# Screening crystals of three elements for a target density

One of 11 crystals of three elements is wanted whose density is 7.3 g/cm³ within 0.3 g/cm³. The density comes from PBEsol runs in CP2K, one crystal per run.

Already available for every candidate is its mean atomic mass:

```
candidate         structure  mean atomic mass (u)
ReMoO6               P42_12                  47.3
MgNi3C                Pm-3m                  42.5
FeNiSe2               P-3m1                  68.1
Pt8Si7Ge                 Pm                 114.4
Pd5GePb                 R3m                 116.0
SrSiO3     cubic perovskite                  32.7
LiTi2O4              spinel                  23.8
Pd2SiGe              P2_1/m                  78.4
HfTiB2               Pmc2_1                  62.0
SiSn3O8                C2/m                  42.7
Al2AsP                  R3m                  40.0
```

Among crystals of three elements, a higher mean atomic mass has mostly gone with a higher density in earlier results, and the search uses this. The calculation for LiTi2O4, the first candidate, yields 3.8 g/cm³. The value falls short of the target, so the next candidate has a higher mean atomic mass. HfTiB2, at 62.0 u, gives 8.9 g/cm³. The linear estimate is a mean atomic mass of about 50.0 u. Of the remaining candidates, ReMoO6 comes closest with 47.3 u, and it gives 6.0 g/cm³. The search for the target of 7.3 g/cm³ ends without a result. Based on the results and the guiding rule, the mean atomic mass should be between 47.3 u and 62.0 u. None of the untried candidates has a value there. The best result was 6.0 g/cm³, for ReMoO6.